Search for a given formation energy among crystals of two elements

The aim is to identify, among 15 crystals of two elements, a crystal whose formation energy is −1.37 eV/atom within 0.10 eV/atom. Calculations with PBE+D3(BJ) in the unnamed code are performed on one candidate at a time. The mean atomic mass of each candidate is already known and is listed in the following table.

```
candidate           mean atomic mass (u)
SnS (Cmcm)                            75
KF (CsCl type)                        29
PbSe (Cmcm)                          143
CsH (rock salt)                       67
CoGe (C2/m)                           66
CuZn (CsCl type)                      64
RuAl (CsCl type)                      64
Sr2Sb (I4/mmm)                        99
SbO2 (C2/c)                           51
LiF (zinc blende)                     13
NiAl (CsCl type)                      43
RhAl (CsCl type)                      65
MoPt2 (Immm)                         162
PbTe (zinc blende)                   167
Rh2Ge (Pnma)                          93
```

In crystals of two elements, a higher mean atomic mass has usually been associated with a higher formation energy. This observation, limited to crystals of two elements, guides the order in which candidates are examined.

The initial candidate, PbTe, gives a value of −0.08 eV/atom. Because this value is above the target, the next calculation concerns Sr2Sb, whose mean atomic mass is lower, at 99 u. It returns −0.89 eV/atom. Since the value exceeds the target, the search turns to a crystal with a lower mean atomic mass, namely SnS (75 u). The result is −0.51 eV/atom. The result for SnS moved away from the target, contrary to the rule of thumb, which shows that the mean atomic mass does not determine the outcome alone. The search continues nonetheless. As the result is too high, KF is chosen next, its mean atomic mass of 29 u being lower. It produces −2.73 eV/atom. According to a straight line through the two most recent results, the target corresponds to a mean atomic mass of about 57 u. The candidate closest to this value is SbO2, with 51 u, and it produces −1.40 eV/atom. The value lies within the tolerance of the target, and the crystal sought has been identified after five runs.